We seek, among 14 crystals of four elements, a crystal with a band gap of 2.475 eV to within 0.200 eV. Each candidate is calculated in turn with HSE06, using VASP. Before these calculations were made, the structures had been relaxed with a different method, r2SCAN.

The mean atomic mass is already known for every candidate and is listed in the table below.

| candidate | mean atomic mass (u) |
|---|---|
| TaNbWC3 (P3m1) | 82.3 |
| KHf2FeO6 (Amm2) | 54.8 |
| YScSi2O7 (C2/m) | 27.5 |
| Al3InAsP3 (Pmm2) | 45.5 |
| Mg2ZnCdS4 (P3m1) | 44.3 |
| AlIn2B2Sb5 (C222_1) | 88.7 |
| AlInSbAs (R3m) | 84.6 |
| MgZnCdO3 (Cm) | 41.7 |
| Al6SbAs2P3 (Cm) | 43.9 |
| Sc2TiInO6 (R3) | 34.9 |
| CdAg2SnS4 (Ama2) | 71.9 |
| GaInSbN (Pmm2) | 80.1 |
| KLaZr2O6 (P4/mmm) | 45.6 |
| NbInPb2O6 (P4/mmm) | 71.8 |

Earlier results for crystals of four elements show that those with a higher mean atomic mass mostly have a smaller band gap. This guides the choice among the candidates. The first candidate is CdAg2SnS4, whose band gap comes out as 1.107 eV. This is too low, so a crystal with a lower mean atomic mass comes next: KHf2FeO6, whose mean atomic mass is 54.8 u. It gives 2.623 eV. The value lies within the tolerance, so this is the crystal the search was meant to find.